Out of 12 crystals of space group F-43m, which one has a density of 7.81 g/cm³ (within 0.20 g/cm³)? To find out, we calculated the density for the candidates one after the other, using MACE-MPA-0 in MACE 0.3.16. The table below lists the mean atomic mass of each candidate, which we already know.

```
candidate   mean atomic mass (u)
MgSc4ZnS8                  37.57
Li2GaPt                    69.67
MnNiAuGe                   95.81
AlCu2Mo                    62.51
CaLaAgTeO6                 51.05
SrCaScTcO6                 36.56
ZrHfW4                    167.51
LaAgPbTeO6                 67.76
CaZrTiPbO6                 48.24
InNi2Cu                    73.94
Li2AgSn                    60.12
ZnAl4CdO8                  29.55
```

Earlier results for crystals of space group F-43m show that those with a higher mean atomic mass mostly have a higher density. We used this to guide which candidate to try.

1. For SrCaScTcO6, our first candidate, we get a density of 4.70 g/cm³.
2. Since this is too low, the next candidate should have a higher mean atomic mass. We chose InNi2Cu (73.94 u) and got 9.10 g/cm³.
3. A linear estimate based on the last two results gives a mean atomic mass of about 62.98 u. Of the remaining crystals, AlCu2Mo is closest at 62.51 u, and its result is 7.74 g/cm³.

So this is the crystal we were looking for.